**Screening sheets that contain bromine for a target electron affinity**

Goal: find a crystal among 10 sheets that contain bromine with an electron affinity of 5.183 eV ± 0.080 eV. Each candidate gets its own PBE+D3(BJ) run in GPAW. For each candidate, the mean nearest-neighbour distance from earlier calculations is as follows.

| candidate | form | mean nearest-neighbour distance (Å) |
|---|---|---|
| TiIrBr6 | single layer | 2.5179 |
| ZnGeBr6 | single layer | 2.5267 |
| CdBr2 | 3 layers | 2.7943 |
| MoTe4Br | 2 layers | 2.7621 |
| CaCdBr4 | 2 layers | 2.8228 |
| MgCdBr2Cl2 | single layer | 2.6005 |
| MgBr2 | 4 layers | 2.6727 |
| MgGeBr6 | 2 layers | 2.5344 |
| TiBrN | 2 layers | 2.2013 |
| Zn2AsBr | single layer | 2.4460 |

Among sheets that contain bromine, a larger mean nearest-neighbour distance has mostly gone with a smaller electron affinity in earlier results, so the search uses that as a guide.

The first run is for MgBr2: 2.716 eV. Too low. Going to a smaller mean nearest-neighbour distance, I picked TiBrN (2.2013 Å), which gives 5.621 eV. The result is above the target, so the next candidate should have a larger mean nearest-neighbour distance. Zn2AsBr has 2.4460 Å and comes out at 4.047 eV. Nothing found after three runs. The goal was 5.183 eV, and the results point to a mean nearest-neighbour distance somewhere between 2.2013 Å and 2.4460 Å. No candidate left to try sits in that range. The nearest value came from TiBrN, with 5.621 eV.